## Finding the biaxial strain in the (001) plane that gives Ta2O5 (Pmm2) its desired volume per atom

At which biaxial strain in the (001) plane does the volume per atom of Ta2O5 (Pmm2) reach 12.927 Å³, within 0.030 Å³? Calculations with PBE in VASP 6.6.1 are used to answer this question. Within this study, a crystal can be computed at -1, 0, +1 and +2 % only.

A first calculation at 0 % yields 12.760 Å³.

It is well established that stretching a crystal usually gives it more volume. As the current result was too low, the setting +2 % was the sensible next choice, and it returned 13.132 Å³.

A straight line through the last two runs reaches the target at about +0.9 %. The nearest available setting is +1 %, which gives 12.941 Å³.

This meets the target within the tolerance, and three runs were needed in all.

Taken together, the runs described above are set out in the table that follows, in chronological order.

```
strain (%)	volume per atom (Å³)
0	12.760
2	13.132
1	12.941
```